PBEsol+D3 calculations in GPAW 26.7.0, one candidate at a time, are used to find which of 12 films that contain phosphorus reaches an electron affinity of 3.83 eV within 0.03 eV. All crystal structures had been relaxed with PBEsol prior to these calculations.

Earlier calculations give the band gap of each candidate:

| candidate | crystal structure | film | band gap (eV) |
|---|---|---|---|
| Al2PN(11-20) | P3m1 | 6.9 Å | 1.5 |
| Ga2InP3(11-20) | P3m1 | 7.9 Å | 1.2 |
| BPC2(110) | – | 11 Å, B at the surface | 0.4 |
| In3SbAsP(010) | Cm | 8.7 Å | 1.0 |
| Al2InAsP2(11-20) | P3m1 | 10.0 Å | 0.9 |
| Al4As3P(10-10) | – | 14 Å, P at the surface | 1.5 |
| Ga3AsP2(100) | Imm2 | 7.8 Å | 1.1 |
| BP(110) | zinc blende | 6.4 Å | 0.5 |
| AlGa2In3As3P3(010) | Cm | 18.3 Å | 0.8 |
| Al2BAs2P(010) | – | 11 Å, P at the surface | 0.6 |
| AlGaAsP(010) | Pmc2_1 | 6.8 Å | 1.1 |
| Ga3SbAsP(11-20) | P3m1 | 8.1 Å | 0.9 |

Earlier results show that films that contain phosphorus with a larger band gap mostly have a smaller electron affinity. The selection follows this trend.

The first candidate, Ga3AsP2(100), gives 4.08 eV.

Too high. A larger band gap is needed, so Ga2InP3(11-20) (band gap 1.2 eV) is calculated, giving 4.13 eV.

Ga2InP3(11-20) departs from the expected trend, moving away from the target. Factors beyond the band gap matter, and the search continues. Since the value lies above the target, we turn to Al2PN(11-20), whose band gap is larger at 1.5 eV. It gives 3.82 eV.

With this result, the crystal matching 3.83 eV is found.